### The biaxial strain in the (10-10) plane at which InN (wurtzite) reaches a given band gap

To find the biaxial strain in the (10-10) plane at which InN (wurtzite) has a band gap of 0.836 eV (within 0.006 eV), calculations were run with mBJ using VASP. Before these calculations, all structures were relaxed with a different method, PBEsol. Within this data set, results can only be looked up at -0.75, 0, +0.75 and +1.5 %.

Starting at -0.75 %, the calculation gives 0.855 eV.

The first run used a setting at one end of the available range, and its value came out too high. Only settings on one side of it remain, so the next run uses 0 %. It gives 0.840 eV. This is within the tolerance, and the search ends after two runs.